Calculations with PBEsol in VASP 6.6.1 were used to find the pressure at which the volume per atom of MoC (WC type) came to 10.15 Å³, to within 0.01 Å³. Runs were available for 0, 2.5, 5 and 10 GPa, and only for these.

At 0 GPa, the starting point, the result was 10.18 Å³.
The result up to this point was too high, and pressure lowers the volume per atom. The search accordingly moved to 5 GPa, where the value was 10.04 Å³.
The runs at 0 GPa and 5 GPa fell on opposite sides of the target. A run at 2.5 GPa, in between, gave 10.11 Å³.
The search ended without a setting within the tolerance. Settings 0 GPa and 2.5 GPa, which were neighbours, gave results on either side of 10.15 Å³. 0 GPa came closest with 10.18 Å³. Linear interpolation between them placed the target at about 1.1 GPa.